# Finding the pressure that gives Ca2TaBiO6 (P2_1/c) the wanted lattice parameter c

We need the pressure that brings the lattice parameter c of Ca2TaBiO6 (P2_1/c) to 5.76 Å, within 0.01 Å. Runs are made with PBEsol in VASP. The run grid is fixed at 0, 4, 8 and 16 GPa. Points between these settings cannot be run.

We begin at 0 GPa and get 5.81 Å. Current result: too high. From physics, pressure usually shortens the lattice parameters. So the search moves to 8 GPa. Result: 5.76 Å. This falls within the tolerance, and the search is done.